To find the pressure that brings the maximum zone-centre phonon frequency without LO shift of SrPd2As2 (I4/mmm) to 251.5 cm⁻¹ (within 3.0 cm⁻¹), I ran a series of LDA calculations with Quantum ESPRESSO 7.5. The choice is limited to 0, 2, 4 and 8 GPa, so any answer has to be one of those.

The first run, at 0 GPa, gives 222.3 cm⁻¹. The first run already used the setting at the end of the range, and the value came out too low. That leaves only the settings on one side to try, so the next run was 2 GPa. It gave 238.4 cm⁻¹.

From the last two results, a straight line hits the target at roughly 3.6 GPa. The nearest setting, 4 GPa, gives 251.7 cm⁻¹. The result is within the tolerance around the target, which ends the search after three runs.